### MgZn3S4 (P3m1): biaxial strain in the (0001) plane required for a given mean nearest-neighbour distance

The biaxial strain in the (0001) plane at which the mean nearest-neighbour distance of MgZn3S4 (P3m1) equals 2.340 Å, to within 0.001 Å, is found by calculations in the unnamed code with PBEsol. Runs can be carried out at -1.5, -0.75, 0, +0.75 and +1.5 % and at no other setting.

The search begins at 0 %, where the value is 2.332 Å.

The last result is too low, and stretching a crystal usually moves its atoms apart. Accordingly, +1.5 % is tried next. It yields 2.340 Å. The tolerance is met, so no further run is needed.